The goal is a crystal with a band gap of 3.1 eV, within 0.2 eV. The candidates are 9 crystals that contain hydrogen. We compute them one after another with PBE+D3(BJ) in VASP 6.6.1. Earlier calculations give the volume per atom of each candidate, as listed below.

| candidate | volume per atom (Å³) |
|---|---|
| NaH (CsCl type) | 12.2 |
| PH12C6SN3 (R3m) | 8.9 |
| MgH2 (rutile) | 9.8 |
| Sc12H (P1) | 23.1 |
| H4CO (P2_12_12_1) | 8.4 |
| HgH4C4N2Cl2 (C2/m) | 13.4 |
| H4C5 (P2_1/c) | 9.4 |
| HC2 (P6/mmm) | 9.6 |
| BH8C2N (P-1) | 7.9 |

Among crystals that contain hydrogen, those with a larger volume per atom mostly have a smaller band gap, according to earlier results. The search uses this trend.

1. HC2 is calculated first. The result is 0.0 eV.
2. This falls short of the target. The next candidate has a smaller volume per atom. We choose BH8C2N, with 7.9 Å³, which yields 5.4 eV.
3. We draw a straight line through the last two results. It places the target near a volume per atom of 8.6 Å³. The nearest remaining candidate, H4CO at 8.4 Å³, gives 5.6 eV.
4. The result for H4CO moved away from the target, against the rule of thumb. The volume per atom is therefore not the only factor. The search continues. Since the value is above the target, we try H4C5, with a larger volume per atom of 9.4 Å³. This gives 3.0 eV.

With this result inside the tolerance, the search identifies this crystal and stops.